The minimum direct gap of 11 crystals of four elements is calculated one candidate after another with r2SCAN in VASP 6.6.1, until one is within 0.200 eV of 4.839 eV. Structural relaxation had been carried out beforehand with LDA.

Known values of mean atomic mass for each candidate are given in the table.

```
candidate,structure,mean atomic mass (u)
Ga4Sb2AsP,Ama2,79
Sc2GeTe3Se,Imm2,89
ZnPb2SeS2,Cm,104
Ca2ZrSnO6,P4/mmm,39
Na2H2SeO,Pm,24
Sr2LaNbO6,Amm2,50
Ga6Sb2As3P,Pmm2,76
YGaBiN3,P3m1,68
NaLaZr2O6,Cm,44
La2YAlO6,R-3,49
Li2TaSbO6,R3,41
```

The choice was guided by earlier results for crystals of four elements, in which a higher mean atomic mass mostly comes with a smaller minimum direct gap. The search begins with NaLaZr2O6, which gives 4.178 eV. Too low a value calls for a lower mean atomic mass. The next candidate, Li2TaSbO6 with 41 u, gives 4.213 eV. The value is below the target, and Ca2ZrSnO6, with a lower mean atomic mass of 39 u, is tried next. It gives 4.647 eV. The result matches the target of 4.839 eV, so this is the crystal sought. The search took three runs.